We search 10 crystals that contain antimony for a band gap of 0.28 eV, within 0.02 eV. The calculations use WC in Elk 10.4.9. One candidate is done at a time. The geometries come from an earlier relaxation with PBEsol.

Candidates and their known mean atomic mass:

```
candidate         structure  mean atomic mass (u)
TiNiSb         half-Heusler                 76.11
Al2In2Sb3As            Cmm2                 90.48
VFeSb          half-Heusler                 76.18
AlBSbP                 P3m1                 47.63
LaSb              rock salt                130.34
KZnSb                 P-6m2                 75.41
AlGaIn2Sb2As2            Cm                 89.96
AlIn2SbP2              Imm2                 73.39
AlSb                   Pmmn                 74.37
AlSb               wurtzite                 74.37
```

Among crystals that contain antimony, earlier results link the two properties. When the mean atomic mass is higher, the band gap is mostly smaller. The choice follows this. Start with TiNiSb. Result: 0.00 eV. Too low. Next comes a crystal with a lower mean atomic mass, AlBSbP (47.63 u). Result: 0.59 eV. Too high. Next comes a crystal with a higher mean atomic mass, AlIn2SbP2 (73.39 u). Result: 0.27 eV. The tolerance is met, so this is the crystal we wanted.